Which of 12 crystals that contain caesium has an elastic constant C13 of 6.73 GPa, within 0.20 GPa? The elastic constant C13 is calculated for one candidate at a time with PBE in the unnamed plane-wave code. For each candidate, the table lists the mean nearest-neighbour distance obtained in earlier calculations.

| candidate | mean nearest-neighbour distance (Å) |
|---|---|
| Cs2ZrBr2F4 (P4/mmm) | 2.6297 |
| CsKPtBr3Cl3 (R3m) | 2.6845 |
| CsScMo2O8 (P-3m1) | 1.9319 |
| CsAu3AsCl (P3m1) | 2.6644 |
| Cs2HgPdI6 (I4/mmm) | 3.0009 |
| CsTlPtBr3Cl3 (R3m) | 2.6697 |
| Cs2Rb2BrCl3 (P4mm) | 3.5613 |
| Cs2RbBr3 (I4/mmm) | 3.5812 |
| CsAu3PCl (P3m1) | 2.5917 |
| Cs2RbCl3 (I4/mmm) | 3.4192 |
| Cs4PtRuF12 (P-3m1) | 2.2372 |
| Cs2RbI3 (I4/mmm) | 3.8187 |

Earlier results for crystals that contain caesium show that those with a larger mean nearest-neighbour distance mostly have a lower elastic constant C13. This guides the choice of the next candidate. Candidate 1 is CsScMo2O8, giving 9.58 GPa. The value is too high, so the search turns to a larger mean nearest-neighbour distance: CsAu3AsCl, at 2.6644 Å, gives 6.68 GPa. That is within the tolerance, so this is the crystal the search was meant to find.